**Search among crystals that contain selenium for a wanted band gap**

We searched 15 crystals that contain selenium for one with a band gap of 0.423 eV, within 0.050 eV, calculating the band gap of each candidate in turn with PBEsol+D3 in GPAW. The geometries came from an earlier relaxation with r2SCAN+D3(BJ).

The following table lists the mean atomic mass, already known for each candidate.

```
candidate    structure  mean atomic mass (u)
In8Se5S3          P3m1                  88.1
In4Te2SeS           Cm                 103.2
Al4Se3S           P3m1                  47.1
H8SeC9          P2_1/c                  10.8
GaIn5Te3Se3         Cm                 105.3
Ga4Se3S           P3m1                  68.5
CdSnTeSe         P-6m2                 109.4
InSe             P-6m2                  96.9
Al8Se5S3          P3m1                  44.2
In4Se3S          P-6m2                  91.0
BiSbTeSe2          R3m                 123.3
Ga2TeSe          P-6m2                  86.5
Bi2Sb2Te5Se        R3m                 137.8
NaSbP2Se6           C2                  68.1
In2TeSe          P-6m2                 109.1
```

The choice of the next candidate followed earlier results for crystals that contain selenium, in which a higher mean atomic mass was mostly accompanied by a smaller band gap.

In4Te2SeS was taken first, and its band gap came out at 0.211 eV.

Because the last result was too low, In4Se3S, with a lower mean atomic mass of 91.0 u, was calculated next and gave 0.402 eV.

With this result close enough to 0.423 eV, the search among the crystals was complete.